We search 13 sheets that contain sulfur for one with an electron affinity of 4.974 eV to within 0.070 eV. Candidates are calculated one after another using LDA in GPAW 26.7.0. All structures used here were relaxed beforehand with rev-vdW-DF2.

Earlier calculations provide the band gap for every candidate. These values are collected below.

```
candidate          form  band gap (eV)
MoS2           2 layers          1.234
MnSnP2S6       2 layers          0.849
Sn4TeSe2S      2 layers          0.375
CdSnP2S6   single layer          1.862
Sc2Ge2S5   single layer          0.987
CrPS4          2 layers          0.420
Sn2SbS2I3      2 layers          0.826
GaSBr          2 layers          1.286
CrSBr          2 layers          0.157
PtSnSe2S2      2 layers          0.613
CrGaS2Br2  single layer          0.250
PtSeS          2 layers          0.485
Ge4TeSeS2  single layer          1.112
```

The choice of the next candidate follows a tendency seen in earlier results for sheets that contain sulfur, where a larger band gap mostly goes with a smaller electron affinity. For MoS2, the first candidate, the electron affinity comes out as 4.501 eV. Since the result is too low, the next candidate should have a smaller band gap. We choose MnSnP2S6, with 0.849 eV, and obtain 4.745 eV. The last two results define a straight line that reaches the target at a band gap of about 0.488 eV. The nearest candidate still available is PtSeS, with 0.485 eV, and its result is 5.019 eV. This value agrees with the target of 4.974 eV within the tolerance, so this crystal is the one looked for.